## Solution: a crystal among crystals that contain niobium with a set Young's modulus

The task is to find, among 13 crystals that contain niobium, one whose Young's modulus is 370.10 GPa to within 10.00 GPa. Each candidate is calculated separately with PET-OMAD-S in UPET 0.3.1. The table below lists the formation energy of every candidate, taken from earlier calculations.

| candidate | formation energy (eV/atom) |
|---|---|
| Ti2NbCN2 (Amm2) | −1.46 |
| TaNbC2 (C2) | −0.66 |
| TiTaNb2C4 (I-4m2) | −0.76 |
| NbMo3 (R-3m) | −0.06 |
| TaNb3C4 (Pm-3m) | −0.64 |
| ZrNb3Si4 (Pmm2) | −0.47 |
| TiNbSiC (R3m) | −0.70 |
| TaNbBiAs (Imm2) | −0.12 |
| Zr2TaNbN4 (P2_1/m) | −1.64 |
| ZrHfNb2N4 (P-6m2) | −1.63 |
| Nb6BC3 (Amm2) | −0.39 |
| Nb5Pt3Si8 (Pm) | −0.56 |
| TaNb3C2N2 (I4/mmm) | −0.91 |

For crystals that contain niobium, earlier results show that formation energy and Young's modulus mostly move in opposite directions: a higher formation energy usually means a lower Young's modulus. The choice follows from this.

We begin with Nb5Pt3Si8. Its Young's modulus comes out as 153.94 GPa.

To bring the value up, we pick a crystal whose formation energy is lower: ZrHfNb2N4, at −1.63 eV/atom. The result is 352.26 GPa.

Since the value is too low, we choose Zr2TaNbN4, whose formation energy is lower, at −1.64 eV/atom. Its result is 377.64 GPa.

Since this result lies within the tolerance, this crystal is the one sought.